Among 12 crystals of two elements, is there one whose minimum direct gap comes to 6.115 eV, within 0.300 eV? The minimum direct gap of each candidate is worked out in turn, using AM05 in ABINIT 10.8.3. Here are the candidates alongside their volume per atom, as found in earlier calculations.

\begin{tabular}{lrr}
\hline
candidate & structure & volume per atom (Å³) \\
\hline
HfC & zinc blende & 15.60 \\
BeS & wurtzite & 14.23 \\
PbSe & rock salt & 28.73 \\
BN & NiAs type & 5.33 \\
MgH2 & rutile & 10.18 \\
SnO2 & rutile & 12.16 \\
CdS & wurtzite & 24.97 \\
BaO2 & I4/mmm & 16.62 \\
BN & rock salt & 5.26 \\
ZnTe & wurtzite & 28.24 \\
BeO & wurtzite & 6.87 \\
BN & zinc blende & 5.85 \\
\hline
\end{tabular}

Previous results for crystals of two elements suggest a useful rule: where the volume per atom is larger, the minimum direct gap is mostly smaller. The search makes use of this. The first candidate is CdS, with a minimum direct gap of 1.168 eV. That is too low, so the next candidate should have a smaller volume per atom: MgH2, with 10.18 Å³. It gives 4.386 eV. The result falls short, pointing to a crystal with a smaller volume per atom. We take BN (rock salt), at 5.26 Å³, and obtain 5.925 eV. This crystal is the one the search set out to find.